We run SIESTA with PBEsol on W3MoO12 (P4mm) and change the share of W replaced by Re until the formation energy lands on -1.9704 eV/atom, within 0.0200 eV/atom. The runs are limited to 0, 33.3, 66.7 and 100 %, and nothing in between.

Our first try is at 33.3 %, and it comes out at -2.0602 eV/atom.

We need a higher value but can't tell the direction from one run, so we check 100 %. It gives -1.8471 eV/atom.

A straight line through the last two runs hits the target at about 61 %. The nearest setting we can use is 66.7 %, and it gives -1.9568 eV/atom.

That falls inside the tolerance around the target, and we are done after three runs.

Below, the runs appear in the order we made them, each one as described above.

| share replaced (%) | formation energy (eV/atom) |
|---|---|
| 33.3 | -2.0602 |
| 100 | -1.8471 |
| 66.7 | -1.9568 |